## Finding the pressure that gives NiCuRu (Fmm2) a wanted lattice parameter c

Question: what pressure gives NiCuRu (Fmm2) a lattice parameter c of 12.52 Å, within 0.02 Å? Runs at several settings with PBE in the unnamed code answer it. The calculations are limited to 0, 5, 10 and 15 GPa, and no other settings are possible.

The first run, at 0 GPa, gives 12.88 Å. The value so far is too high. Since pressure usually shortens the lattice parameters, the next setting should lie on the side that corrects this, so the next run uses 5 GPa. It gives 12.74 Å. A straight line through the last two runs reaches the target at about 12.9 GPa. The nearest available setting is 15 GPa, which gives 12.51 Å. Since this lies within the tolerance, the setting is accepted and the search ends.